Looking for the pressure that gives CsNaPb2Br6 (P4/mmm) a minimum direct gap of 1.205 eV (within 0.002 eV). Using PBEsol in GPAW. Settings are limited to 0, 1, 2 and 3 GPa. Other values cannot be run.

Run 1, at 0 GPa, gives 1.407 eV. The value from the first run was too high. That run was already at an end of the available settings. So the search moves to the one side left. Next is 1 GPa, with 1.276 eV. From a straight line through the last two results: about 1.5 GPa. Nearest setting, 2 GPa, gives 1.205 eV. This meets the target of 1.205 eV. Done after three runs.

All runs so far, in the order they were made:

```
pressure (GPa)	minimum direct gap (eV)
0	1.407
1	1.276
2	1.205
```